# A crystal with a given bulk modulus among crystals that contain zinc

This section looks for a bulk modulus of 60.91 GPa among 8 crystals that contain zinc, with a tolerance of 0.80 GPa. Calculations use Stillinger-Weber in LAMMPS and are done one by one. Earlier calculations provide the volume per atom for all candidates. They are listed here.

| candidate | volume per atom (Å³) |
|---|---|
| ZnHg2Te2S (P3m1) | 28.764 |
| ZnHg3Te2S2 (Cm) | 27.591 |
| Zn3HgSe2S2 (Pmm2) | 22.620 |
| Zn4CdTe2Se2S (Cm) | 25.376 |
| Zn4Hg4Te3SeS4 (P3m1) | 25.972 |
| Zn6SeS5 (P-4m2) | 20.328 |
| Zn5Cd2SeS6 (R3m) | 21.500 |
| Zn3CdHg2S6 (P1) | 22.289 |

For crystals that contain zinc, a larger volume per atom mostly goes with a lower bulk modulus. The choice of candidate follows this.

First candidate: Zn6SeS5. Result: 80.24 GPa. The value is above the target, so we pick a larger volume per atom. Zn4Hg4Te3SeS4 has 25.972 Å³ and gives 67.70 GPa. The result exceeds the target. We move to ZnHg3Te2S2, with a larger volume per atom of 27.591 Å³, and get 60.57 GPa. This crystal is the one that was looked for.